Which thickness of a film with (110) faces gives ScZnAlPd (F-43m) the mean nearest-neighbour distance we want?

We want to know at which thickness of a film with (110) faces the mean nearest-neighbour distance of ScZnAlPd (F-43m) comes to 2.6744 Å, allowing 0.0004 Å either way. PBE calculations in GPAW will tell us. Keep in mind that runs exist for 4.5, 6.8, 9 and 11.3 Å only.

Our first run is at 11.3 Å. The result is 2.6784 Å.

With 9 Å, the next run gives 2.6742 Å. This is the only direction left, because the first run used the last setting at one end of the range and its value was too high.

The result is within the tolerance, and the search is finished after two runs.